# Volume per atom of ZrHfCo4Si4 (Cmmm) as a function of share of Si replaced by Ge

Search over share of Si replaced by Ge for ZrHfCo4Si4 (Cmmm). Goal: volume per atom = 13.81 Å³ within 0.05 Å³. Runs: MACE-MPA-0, MACE 0.3.16. Runs are available only at 0, 25, 50, 75 and 100 %.

At 100 %: 14.62 Å³.

Result of the first run is above the target. That run already sat at the limit of the range, so the search can only move one way. 75 % gives 14.34 Å³.

From a linear fit to the last two runs, target near 28 %. Closest setting 25 % gives 13.78 Å³.

The result is close enough to 13.81 Å³. Search ends.